## Search over strain along [100] under uniaxial stress for a target band gap of SiGeSn2O8 (C2)

Calculations with mBJ in VASP 6.6.1 were used to find at which strain along [100] under uniaxial stress the band gap of SiGeSn2O8 (C2) came to 4.825 eV, within 0.007 eV. All crystal structures came from an earlier relaxation with PBEsol. Only -3, -1.5, 0, +1.5 and +3 % were available as settings for the runs.

At -1.5 %, the first result was 4.757 eV.

The result lay below the target, and a second point was needed to find the direction. At +1.5 % the value was 4.825 eV.

Since this lay within the tolerance, the search was complete.